# Setting the minimum optical phonon frequency of NiSi (Pmmn) by varying the strain along [010] under uniaxial stress

Calculations with PBEsol in VASP are used to find a strain along [010] under uniaxial stress for NiSi (Pmmn). At that setting, the minimum optical phonon frequency should equal 173.7 cm⁻¹ within 0.8 cm⁻¹. Runs are possible at -1.2, 0, +1.2 and +2.4 %, and at no other setting.

The search starts at 0 %, which gives 179.2 cm⁻¹. This is too high. One run does not show which way to go. A second run is therefore made at +2.4 %. It gives 171.4 cm⁻¹. A linear estimate from the last two results points to about +1.7 %. We take the closest setting, +1.2 %, and obtain 175.4 cm⁻¹. Neither +1.2 % nor +2.4 % gives a result within the tolerance, although the target of 173.7 cm⁻¹ lies between them. No other setting lies in between. The closest result is 175.4 cm⁻¹, from +1.2 %. A straight line between the two points meets the target near +1.7 %.